This search looks for the biaxial strain in the (0001) plane that brings the mean nearest-neighbour distance of Hf3V2N5 (R-3m) to 2.1922 Å, within 0.0020 Å, using SevenNet-0 in SevenNet. Calculations are available at 0, +1, +2 and +3 % and at no other settings.

A first calculation at 0 % yields 2.1746 Å.
Next run: +1 %, chosen because the value is too low and stretching a crystal usually moves its atoms apart. It gives 2.1814 Å.
Drawing a straight line through the last two results puts the target near +2.6 %. Next run at +3 %, the nearest available, gives 2.1968 Å.
The last two runs give a linear estimate of about +2.4 %. Nearest available: +2 %, with 2.1888 Å.
The target of 2.1922 Å is bracketed by +2 % and +3 %, adjacent settings whose results both fall outside the tolerance. The nearer one is +2 % (2.1888 Å). By straight-line interpolation the target would be reached at about +2.4 %.